### A search among crystals of space group C2 for a given entropy at 298 K

We look for a crystal among 9 crystals of space group C2 whose entropy at 298 K is 16 J/(K·mol of atoms), to within 1 J/(K·mol of atoms). Each candidate is calculated in turn with PET-OMAD-S, using UPET 0.3.1.

The table below gives the volume per atom of the candidates, as obtained in earlier calculations.

| candidate | volume per atom (Å³) |
|---|---|
| Ta3NbP4 | 15.5 |
| TeSe | 27.8 |
| TaNb3P4 | 15.5 |
| YScSi2O7 | 12.1 |
| TeSe5 | 25.3 |
| Ta4As3P | 16.7 |
| ScInSi2O7 | 11.8 |
| LaYNb2O8 | 13.0 |
| Ta4AsP3 | 15.9 |

Since earlier results for crystals of space group C2 show that a larger volume per atom mostly goes with a higher entropy at 298 K, the volume per atom serves as a guide in this search. The first candidate is TaNb3P4, and its entropy at 298 K comes out as 23 J/(K·mol of atoms). To bring the value down, we go to a smaller volume per atom. The candidate YScSi2O7, at 12.1 Å³, gives 16 J/(K·mol of atoms). This crystal is the one sought, and the search ends with two runs in total.